The question here is which of 11 point defects in crystals that contain selenium has a change in volume per atom of -1.5 %, within 0.1 %. The change in volume per atom is calculated with r2SCAN+rVV10 in VASP, one candidate at a time.

For reference, these are the distances to the site's neighbours of the candidates, known from earlier calculations:

```
candidate    crystal structure                      defect  mean distance to neighbours (Å)
HfSn2SeS5                 P3m1                      20% Sb                             3.03
NbMo3Se8                  Pmm2  Te-doped, cell of 24 atoms                             2.71
V2Mo2Te7Se                P3m1                      25% Fe                             2.62
Ge2Sb4Te7Se                 Pm   I-doped, cell of 28 atoms                             3.18
W4TeSe3S4                   Pm                      25% Cr                             2.39
Ge2Sn2Se3S                  Pm                    8.33% As                             2.64
Ge3SnSe3S                   Pm  Bi-doped, cell of 32 atoms                             2.78
NbW3Se8                   Pmm2                     12.5% P                             2.40
Bi2SeO5                   Aem2  Ge-doped, cell of 32 atoms                             1.82
Pt3Se5S                     R3                      20% Bi                             2.73
WSeS                     P-6m2   P-doped, cell of 24 atoms                             2.43
```

What helps here is that, for point defects in crystals that contain selenium, earlier results show a larger distance to the site's neighbours mostly going with a larger change in volume per atom. I picked candidates on that basis.

1. The first candidate was W4TeSe3S4 with 25% Cr, with a change in volume per atom of -2.2 %.
2. The result lies below the target. The next candidate was P-doped WSeS, with a larger distance to the site's neighbours of 2.43 Å, and it gave -0.6 %.
3. Since the result is above the target, I moved to a smaller distance to the site's neighbours and took NbW3Se8 with 12.5% P (2.40 Å), which gave -1.5 %.

Since that is close enough to -1.5 %, this crystal is the one the search was meant to find, and the search ends after three runs.